This search looks for the biaxial strain in the (0001) plane that brings the volume per atom of KNbO3 (R3m) to 12.523 Å³ within 0.040 Å³. All runs use PBEsol in the unnamed code. Runs are possible at -2, -1, 0, +1 and +2 % only, so the answer has to be one of these settings.

Starting at 0 %, the calculation gives 12.843 Å³. The value so far is too high. Since stretching a crystal usually gives it more volume, the next setting is −2 %, which gives 12.505 Å³. That result lies close enough to 12.523 Å³, so no further run is needed.